## Search among crystals of three elements for a target volume per atom

Search over 11 crystals of three elements for a volume per atom of 12.503 Å³, to within 0.300 Å³. Calculations: HSE06 in the unnamed code, one crystal at a time.

Before starting, the mean atomic mass of each crystal is available, as follows.

```
candidate,mean atomic mass (u)
Al2PN (P4/mmm),25
SrBi2O6 (P-31m),67
Al8CoNi3 (Pm-3m),38
ZrTiSi (P-62m),56
CaPbF4 (P4/mmm),54
Ge2N2O (Cmc2_1),38
Lu3MgO (Pm-3m),113
HfVCo2 (P4/mmm),87
Ga4P3N (Pm-3m),48
AlCu2Sn3 (Fmm2),85
Hf2GeN4 (I-42d),69
```

Guide for the search: among crystals of three elements, the mean atomic mass and the volume per atom have mostly risen together in earlier results, a higher mean atomic mass going with a larger volume per atom.

Started with Lu3MgO. Its volume per atom comes out at 21.063 Å³. That is above the target. Moved to a lower mean atomic mass with Al2PN, at 25 u. Result: 12.322 Å³. Match found: this is the crystal that was looked for. Search closed.